It is to be determined at which strain along [11-20] under uniaxial stress a density of 7.175 g/cm³ ± 0.010 g/cm³ is obtained for ReW2MoS8 (P3m1). PBE+D3(BJ) calculations are run in GPAW for this. Runs may be carried out at -2.4, -1.2, 0, +1.2 and +2.4 %, and at no other settings.

At 0 %, a value of 7.291 g/cm³ is found in the first run.

It is known that stretching a crystal usually lowers its density. With the current value too high, the search was therefore moved to +2.4 %, which gave 7.181 g/cm³.

The result lies close enough to the target, and no further runs are needed. In total, two runs were made.